### Finding the pressure that gives Co2Ge (P6_3/mmc) its target mean nearest-neighbour distance

At which pressure does the mean nearest-neighbour distance of Co2Ge (P6_3/mmc) hit 2.354 Å, within 0.003 Å? We find out by running rev-vdW-DF2 calculations in CP2K 2026.2. The choice is restricted to the settings we can actually run, which are 0, 5, 10 and 20 GPa.

At 10 GPa, the first result is 2.338 Å. So far the result is too low. We know that pressure usually brings the atoms closer together, so that points to 5 GPa as the next setting. It gives 2.355 Å. That is inside the tolerance, so the search stops here after two runs. Exactly 2.354 Å would fall at about 5.29 GPa, going by interpolation between the runs.